Question: which of 9 crystals that contain gallium has a maximum zone-centre phonon frequency without LO shift of 591.0 cm⁻¹, within 10.0 cm⁻¹? The maximum zone-centre phonon frequency without LO shift is calculated for one candidate at a time, with PET-OMat-S in UPET.

Earlier calculations give the bulk modulus of each candidate:

```
candidate           bulk modulus (GPa)
GaCo2NiN (P4/mmm)                  196
YScGa2N4 (P2/m)                    176
GaB2SbAs2 (I-4m2)                   88
AlGa6Sb7 (R3m)                      46
AlGa2As2P (I-4m2)                   66
Al2GaIn3N6 (P31m)                  144
Lu5Y2GaN8 (P4/mmm)                 163
Al2Ga3SbAs4 (R3m)                   59
Al3Ga3SbP5 (P3m1)                   69
```

Among crystals that contain gallium, a higher bulk modulus mostly goes with a higher maximum zone-centre phonon frequency without LO shift, according to earlier results. The choice follows this. Beginning with Al2GaIn3N6 gives 684.3 cm⁻¹. Since the value is too high, a crystal with a lower bulk modulus is chosen next. This is GaB2SbAs2, with 88 GPa, and it gives 592.2 cm⁻¹. Search ends at GaB2SbAs2, which gives 592.2 cm⁻¹.